PBEsol calculations in FLEUR, one candidate at a time, seek a minimum direct gap of 3.531 eV (within 0.100 eV) among 15 crystals of three elements. The structures used here are those relaxed with r2SCAN. Known mean atomic mass of the candidates:

```
candidate     structure  mean atomic mass (u)
Pb3Te2Se          P-3m1                159.30
K2PtCl4          P4/mmm                 59.30
HfCoBi     half-Heusler                148.80
Zr2TiO6           P-3m1                 36.26
MgTiN2             P3m1                 25.05
Si3SnO8            Cmmm                 27.58
LiSnN            P6_3mc                 46.55
Si3GeO8            C2/m                 23.74
VFeBi      half-Heusler                105.26
MgGeO3             Cmcm                 28.99
YTaO4              Cmmm                 55.64
CsTlCl3           Fm-3m                 88.73
NbInO4             P2/c                 45.29
LiAlO2             R-3m                 16.48
YGaN2             P-4m2                 46.66
```

In earlier results for crystals of three elements, the minimum direct gap is mostly smaller where the mean atomic mass is higher. Candidates are chosen accordingly.

The search starts with Zr2TiO6, whose minimum direct gap comes out as 2.039 eV. To bring the value up, LiAlO2 with a lower mean atomic mass (16.48 u) is calculated next: 6.581 eV. The last two results, joined by a straight line, reach the target at a mean atomic mass of about 29.76 u. Of the remaining crystals, MgGeO3 with 28.99 u is closest. It gives 2.917 eV. A straight line through the last two results puts the target at a mean atomic mass of about 26.89 u. Of those left, Si3SnO8 comes nearest (27.58 u) and gives 3.488 eV. The target of 3.531 eV is met by Si3SnO8, with 3.488 eV, after four runs.